Finding the pressure that gives MoSeO4 (Cmmm) a target mean nearest-neighbour distance

Using PET-OMat-S in UPET 0.3.1, we looked for the pressure at which the mean nearest-neighbour distance of MoSeO4 (Cmmm) equals 2.007 Å to within 0.002 Å. Because runs can only be done at 0, 2.5, 5 and 7.5 GPa, the question has to be settled at one of these settings.

The first run, at 0 GPa, gives 2.032 Å. Our current value is too high. Physics points the way here: pressure usually brings the atoms closer together. Following that, we moved to 2.5 GPa and obtained 2.019 Å.

Fitting a straight line through the two most recent results gives about 4.8 GPa, and the nearest setting, 5 GPa, yields 2.008 Å. With that, the result sits within the tolerance of the target, and the search closes after three runs.

The table below lists every run described above, in the order they were carried out.

```json
[
  {"pressure (GPa)": 0, "mean nearest-neighbour distance (Å)": 2.032},
  {"pressure (GPa)": 2.5, "mean nearest-neighbour distance (Å)": 2.019},
  {"pressure (GPa)": 5, "mean nearest-neighbour distance (Å)": 2.008}
]
```